## Screening crystals of space group P4/mmm for a set value of Young's modulus

Candidates from a set of 14 crystals of space group P4/mmm are calculated in turn, with PET-OMAD-S in UPET 0.3.1, until one has a Young's modulus within 10.0 GPa of 278.2 GPa.

Values of the volume per atom from earlier calculations are given below for all candidates.

| candidate | volume per atom (Å³) |
|---|---|
| TaCo2Rh | 12.50 |
| Ti5Ru4W | 14.38 |
| Mg2AgAu | 17.40 |
| Sn2SeS | 25.01 |
| Ge5As3 | 19.07 |
| Ti2AlRu | 14.86 |
| PdRh | 13.99 |
| Al2RhIr | 13.23 |
| Pb2TeSe | 31.12 |
| TiAl6W | 15.12 |
| NbMo3 | 15.81 |
| SnPb3Te3Se | 31.66 |
| Sc5GaAs6 | 19.86 |
| TiVC2 | 9.27 |

Among crystals of space group P4/mmm, a larger volume per atom has mostly gone with a lower Young's modulus in earlier results. The choice of candidates follows this.

The calculation for TaCo2Rh, the first candidate, yields 355.2 GPa. To bring the value down, a candidate with a larger volume per atom is taken: Mg2AgAu, at 17.40 Å³. The result is 80.3 GPa. By a linear estimate from the last two results, the target corresponds to a volume per atom near 13.87 Å³. PdRh, with 13.99 Å³, is the closest remaining candidate and gives 270.4 GPa. This crystal fulfils the condition. The search ends after three runs.